**A search among crystals that contain tellurium for a given effective hole mass**

Which of 12 crystals that contain tellurium has an effective hole mass of 0.18 mₑ, to within 0.02 mₑ? To answer this, candidates are calculated one after another with PBE, using GPAW.

The candidates and their minimum direct gaps, as known from earlier calculations, are summarised below.

```
candidate           minimum direct gap (eV)
Pb3TeSe2 (Immm)                        0.40
GaHgTeSe (C2)                          1.14
BeCd2Te2Se (I-4m2)                     0.93
MgZn2HgTe4 (P-4m2)                     0.71
Mg6TeS5 (P3m1)                         1.31
Cd6Te5Se (P31m)                        0.52
BaMgTe4 (P2_1/c)                       1.15
Mg2Cd3HgTe6 (Cm)                       0.81
BaCaMgTeO6 (F-43m)                     2.24
Zn2CdHgTe4 (P-42m)                     0.35
ZnPbTe2 (P6_3mc)                       0.93
Ge3TeSeS (P3m1)                        0.59
```

The choice among the candidates draws on earlier results for crystals that contain tellurium, in which those with a larger minimum direct gap mostly also have a larger effective hole mass.

The search started from ZnPbTe2, for which the calculated effective hole mass is 0.44 mₑ. Since the value exceeds the target, the next candidate was chosen with a smaller minimum direct gap. This is Cd6Te5Se, at 0.52 eV, and the result was 0.16 mₑ. Cd6Te5Se meets the target with 0.16 mₑ, after two runs.